### Finding the right share of S replaced by Te for a chosen formation energy in GeSnS3 (P2_1/c)

For GeSnS3 (P2_1/c), the aim is a formation energy of -0.3560 eV/atom, within 0.0300 eV/atom. The question is what share of S replaced by Te gets there, and rVV10 calculations in the unnamed plane-wave code answer it. Here the choice is restricted: a run can be set up at 0, 16.7, 50, 75 and 100 %, but nowhere else.

To begin with, a calculation at 100 % yields -0.0983 eV/atom.
With the first run at a limit of the range and its value too high, the remaining candidates all lie on one side. Trying 75 % next gives -0.1922 eV/atom.
Going by a straight line through the last two runs, the target should be near 31 %. The nearest setting, 16.7 %, produces -0.4231 eV/atom.
The runs at 16.7 % and 75 % enclose the target, so the search moves to 50 %, between them, where the value is -0.2869 eV/atom.
The two neighbouring settings 16.7 % and 50 % straddle the target of -0.3560 eV/atom, but neither result is close enough to count. The smaller miss belongs to 16.7 %, with -0.4231 eV/atom. Joining the two results with a straight line puts the target at about 33 %.